## ZrTiPb2O6 (P4mm): biaxial strain in the (001) plane for a specified mean nearest-neighbour distance

At which biaxial strain in the (001) plane does ZrTiPb2O6 (P4mm) have a mean nearest-neighbour distance of 2.0615 Å, within 0.0006 Å? This is determined with LDA calculations in VASP 6.6.1. The available settings are limited to -0.5, 0, +0.5 and +1 %. No other values can be run.

The first run, at 0 %, gives 2.0573 Å.

The value is too low. Since stretching a crystal usually moves its atoms apart, the next run uses +0.5 %, which gives 2.0614 Å. This is close enough to 2.0615 Å. The search is complete.